In this example we had 13 crystals that contain fluorine and wanted to find one with a band gap of 3.103 eV, within 0.200 eV. We calculated the band gap with PBEsol in the unnamed plane-wave code, one candidate at a time. Before starting, we collected the formation energy of every candidate from earlier calculations, as shown in the following table.

```
candidate             structure  formation energy (eV/atom)
Na4AlGaNi2F14              C2/m                      -2.613
Mg4ClF7                      Pm                      -3.222
VGeN2F2                      Pm                      -1.263
In2SiF6                   Fm-3m                      -2.536
Li3Au2F5                   Immm                      -1.910
La2SeNF                    C2/m                      -2.442
CsMgF3         cubic perovskite                      -3.210
MgCdH3F                    Amm2                      -0.712
BaReF6                     R-3m                      -2.783
K2Na3F5                  I4/mmm                      -2.661
Ba2ClF3                     R3m                      -3.544
KNaMnF4                    I4mm                      -2.497
VPbN2F2                      Pm                      -0.987
```

Our choice was guided by earlier results for crystals that contain fluorine. In those, a higher formation energy had mostly come with a smaller band gap. The search started with CsMgF3. The calculation gave 6.881 eV. Since the value was too high, the next candidate needed a higher formation energy. We took Li3Au2F5 (-1.910 eV/atom), which gave 0.000 eV. A straight line through the last two results put the target at a formation energy of about -2.496 eV/atom. Of the candidates left, KNaMnF4 came nearest (-2.497 eV/atom), and it gave 1.580 eV. We were below the target. Following the rule of thumb, we tried K2Na3F5, whose formation energy of -2.661 eV/atom is lower. The result was 5.828 eV. The result was above the target. We therefore picked In2SiF6, with a higher formation energy of -2.536 eV/atom, and got 3.675 eV. At this point the search stopped without a match. Based on the results so far and the rule that guided the search, the crystal we wanted should have had a formation energy between -2.536 eV/atom and -2.497 eV/atom, but none of the untried candidates fell in that range. The closest result came from In2SiF6, with 3.675 eV.